Candidates among crystals that contain nitrogen with a prescribed effective hole mass

Sought: a crystal among 8 crystals that contain nitrogen whose effective hole mass is 2.10 mₑ, within 0.07 mₑ. The effective hole mass is obtained with r2SCAN in VASP 6.6.1, for one candidate at a time. The geometries were taken from an earlier relaxation with LDA.

Listed below, for each candidate, is the minimum direct gap as obtained in earlier calculations.

```
candidate          minimum direct gap (eV)
La2Sc2InN5 (C2/m)                      1.3
YSc3InN5 (Cm)                          1.7
YScAlN3 (Imm2)                         1.5
Si2N2O (Cmc2_1)                        5.7
YGaBiN3 (P3m1)                         0.8
AlIn3B2N6 (P31m)                       1.3
YScAl2N4 (P2/m)                        1.1
LuScAlN3 (Imm2)                        1.6
```

The choice was guided by earlier results for crystals that contain nitrogen, in which the effective hole mass is mostly larger where the minimum direct gap is larger. AlIn3B2N6 is calculated first. An effective hole mass of 0.49 mₑ is obtained. The last value lies below the target. Moving to a larger minimum direct gap, Si2N2O (5.7 eV) is calculated, and 2.51 mₑ is obtained. Since the value is too high, a candidate with a smaller minimum direct gap is chosen. YSc3InN5 (1.7 eV) gives 0.69 mₑ. The search was stopped after three runs. A minimum direct gap between 1.7 eV and 5.7 eV is expected for the wanted crystal, as inferred from the results collected and from the rule followed in the search. None of the candidates left untried lies in that interval. Of the crystals computed, Si2N2O came closest, with 2.51 mₑ.